The task is to find, among 9 crystals of space group Pnnm, one whose density of states near the Fermi level is 0.51 states/eV per atom to within 0.02 states/eV per atom. Each candidate is calculated in turn with PBE in CP2K. These calculations start from structures that had already been relaxed with PBEsol. The mean atomic mass is already known for every candidate, as listed below.

```
candidate  mean atomic mass (u)
FeB4                      19.82
NiAs2                     69.51
MoSb2                    113.16
W2C                      126.56
HfMoN2                    75.61
CoTe2                    104.71
ScTaO2                    64.48
PtGe2                    113.45
CuSe2                     73.83
```

Among crystals of space group Pnnm, a higher mean atomic mass mostly goes with a higher density of states near the Fermi level, according to earlier results. This helps us choose the next candidate.

Our first choice is PtGe2, which gives 0.34 states/eV per atom. This is too low, so we turn to a crystal with a higher mean atomic mass: W2C, with 126.56 u. It gives 0.51 states/eV per atom. This crystal meets the requirement, and we stop here after two runs.